Which of 17 crystals of two elements has a minimum direct gap of 2.227 eV, within 0.300 eV? To answer this, PBE+D3(BJ) calculations in VASP 6.6.1 were run for one candidate at a time. The crystal structures had been relaxed with PBE before these calculations.

Known values of the mean atomic mass for the candidates were as follows.

```
candidate           mean atomic mass (u)
AlCl3 (R-3c)                          33
SiO2 (Cc)                             20
GeO2 (P3_121)                         35
ZnSe2 (Pa-3)                          74
Mg3P2 (Ia-3)                          27
CdSe (zinc blende)                    96
MgO (rock salt)                       20
ZnO (rock salt)                       41
SnO2 (C222_1)                         50
CaF2 (fluorite)                       26
KF (rock salt)                        29
GaP (wurtzite)                        50
SiC (Imm2)                            20
CaF2 (rutile)                         26
Al2O3 (R-3c)                          20
CaF2 (Pnma)                           26
Ga2Se3 (Cc)                           75
```

Earlier data on crystals of two elements linked a higher mean atomic mass with a smaller minimum direct gap in most cases. This relation, limited to crystals of two elements, directed the search.

The first candidate was CaF2 (Pnma), with a calculated minimum direct gap of 7.446 eV.

The result lay above the target. The next candidate, ZnSe2, had a higher mean atomic mass (74 u) and gave 0.951 eV.

Since the value fell short of the target, SnO2 was chosen for its lower mean atomic mass of 50 u. Its result was 2.072 eV.

This crystal met the target, so the search stopped here.